At what pressure does the Drude plasma energy of Cu (fcc) reach 9.131 eV, to within 0.020 eV? In this example we answer that question with PBEsol calculations in FLEUR. You cannot pick any setting you like, though. A run can be carried out at 0, 4, 8, 12 and 16 GPa only.

Starting at 12 GPa, we obtain 9.342 eV.
We are above the target, and we cannot tell from one result which way to go. A run at 16 GPa gives 9.421 eV.
If we draw a straight line through the last two results, it meets the target at roughly 1.3 GPa. We therefore run at 0 GPa, the closest available setting, and get 9.074 eV.
The last two runs define a straight line, which crosses the target near 2.6 GPa. The closest setting on offer is 4 GPa. It gives 9.169 eV.
The search stops here without a setting that works. For 0 GPa and 4 GPa, which sit side by side among the available settings, the results lie either side of 9.131 eV but both fall outside the tolerance. The better of the two is 4 GPa, at 9.169 eV. A straight line between them crosses the target at about 2.4 GPa.